# Finding the pressure that gives AlAsO3 (R3m) a chosen minimum direct gap

In this search, the setting that changes is the pressure, and the goal is a minimum direct gap of 4.49 eV for AlAsO3 (R3m), within 0.01 eV. All runs use PBE in FLEUR MaX-R8.1. The calculations can only be carried out at a fixed set of settings, namely 0, 1.5, 3, 4.5 and 6 GPa.

The first run, at 6 GPa, gives 4.41 eV. The first run already used a setting at one end of the available range, and its result came out too low. That leaves only settings on one side to try, so the next run uses 4.5 GPa. It gives 4.44 eV. If the result changed in a straight line, the target would lie at about 2.0 GPa. The run at 1.5 GPa, the nearest available setting, gives 4.50 eV. The value now falls within the accepted range around the target, so the search is complete after three runs.